Search among 12 crystals of four elements for one with a band gap of 1.4 eV, with a tolerance of 0.1 eV. The band gap of each candidate is calculated in turn, with LDA in Quantum ESPRESSO. No relaxation was part of these runs. The structures had already been relaxed with PBE.

For guidance, the table gives the known mean atomic mass of every candidate.

| candidate | structure | mean atomic mass (u) |
|---|---|---|
| ZrHf2MoC4 | C2/m | 74.02 |
| AlGa3In4N8 | Pm | 50.47 |
| K2TaSbO6 | Fm-3m | 47.69 |
| Na2TaNbO6 | Amm2 | 41.58 |
| MgZnCdS3 | P3m1 | 49.71 |
| Cs2NaCrF6 | Fm-3m | 45.48 |
| Na2TaSbO6 | R-3 | 44.47 |
| HfWMoC2 | R3m | 96.46 |
| Mg4NbInO8 | I-4 | 30.92 |
| TiWMoC2 | R3m | 70.34 |
| Zn5TeSe2S2 | I-4m2 | 67.66 |
| CoCuGe2O6 | R3 | 36.37 |

For crystals of four elements, past results show a higher mean atomic mass usually together with a smaller band gap. Candidates are picked accordingly.

For Cs2NaCrF6, the first candidate, the calculated band gap is 1.7 eV.

Above target, so the next pick is AlGa3In4N8, whose mean atomic mass, 50.47 u, is higher. Result: 0.4 eV.

The linear estimate from the last two results is a mean atomic mass of about 46.63 u. Of the crystals left, K2TaSbO6, at 47.69 u, is nearest, and it gives 2.2 eV.

Too high. Next is MgZnCdS3, which has a higher mean atomic mass (49.71 u), giving 1.4 eV.

Close enough to 1.4 eV. This crystal is the one, found after four runs.